**Required biaxial strain in the (0001) plane for a target in-plane stress in AuSn (NiAs type)**

For AuSn (NiAs type), which biaxial strain in the (0001) plane gives an in-plane stress of 0.8 GPa within 0.1 GPa? Calculations with CHGNet 0.3.0 in the chgnet package answer this. The calculations cover -2, -1, +1 and +2 %. No other settings are available.

Start at +1 %. Result: 0.4 GPa.

Current result: too low. From physics, more stretching needs more tensile stress. So the search moves to +2 %. Result: 0.9 GPa. This is within the tolerance. The search ends after two runs.